Finding the strain along [111] under uniaxial stress at which BeSe (zinc blende) reaches a target mean nearest-neighbour distance

At which strain along [111] under uniaxial stress does the mean nearest-neighbour distance of BeSe (zinc blende) reach 2.197 Å, within 0.002 Å? We answer this with GFN1-xTB calculations in tblite 0.8.0. The available settings are -3.6, -2.4, -1.2 and 0 %. Runs at any other setting are not possible.

We begin with 0 % and obtain 2.227 Å. From physics we know that stretching a crystal usually moves its atoms apart. The current value is too high, so we move to −1.2 %. The result is 2.211 Å. A linear estimate puts the target at about −2.2 %. We choose the nearest setting, −2.4 %. The run gives 2.196 Å. This meets the target. At −2.4 %, the value is 2.196 Å. The search took three runs.

The table below lists all runs in the order they were made.

| strain (%) | mean nearest-neighbour distance (Å) |
|---|---|
| 0 | 2.227 |
| −1.2 | 2.211 |
| −2.4 | 2.196 |